### The pressure required for a target lattice parameter a of ZnSi2GeN4 (I-4)

The task is to find the pressure at which ZnSi2GeN4 (I-4) has a lattice parameter a of 4.7763 Å, within 0.0020 Å, using MACE-MPA-0 in MACE. Calculations are available only at the following settings: 0, 1.5, 3 and 6 GPa.

The run at 1.5 GPa comes first and gives 4.8026 Å.

The value so far is too high. Since pressure usually shortens the lattice parameters, the next run uses 6 GPa, which gives 4.7761 Å.

The value falls inside the tolerance around the target, 4.7763 Å, and the search ends.

By interpolation, the setting for exactly 4.7763 Å is about 5.97 GPa.